## Solving for thickness of a film with (110) faces: the net spin moment per atom of MnRhSb (half-Heusler)

The task: find the thickness of a film with (110) faces at which MnRhSb (half-Heusler) has a net spin moment per atom of 1.202 μB, to within 0.006 μB. We compute with vdW-DF2 in VASP 6.6.1. All structures were relaxed with r2SCAN before these calculations. The set of possible settings consists of 4.2, 6.4, 8.5 and 10.6 Å and nothing in between.

At 8.5 Å, the first calculation yields 1.253 μB. The value is too high. A single run cannot show the direction, so a second run at 6.4 Å follows and gives 1.294 μB.

The value drifts away from the target, so we switch to 10.6 Å. The result is 1.200 μB. With this run the target 1.202 μB is met within the tolerance. The search is complete after three runs.